This entry records a search for the share of Si replaced by Ge that brings the lattice parameter a of Si3N4 (P6_3/m) to 8.071 Å, with a tolerance of 0.020 Å. Each run uses PET-OMat-S+D3(BJ) in UPET 0.3.1. Results can only be obtained for 0, 33.3, 50, 83.3 and 100 %.

The initial calculation, at 33.3 %, returns 7.760 Å. The value is below the target. One run alone does not indicate the direction, so a second is made at 0 %, giving 7.617 Å. The change was in the wrong direction. At 50 %, on the opposite side, the result is 7.848 Å. A linear estimate from the last two runs puts the target at roughly 98 %. The closest setting available is 100 %, and it gives 8.079 Å. This lies within the tolerance, so the search ends here.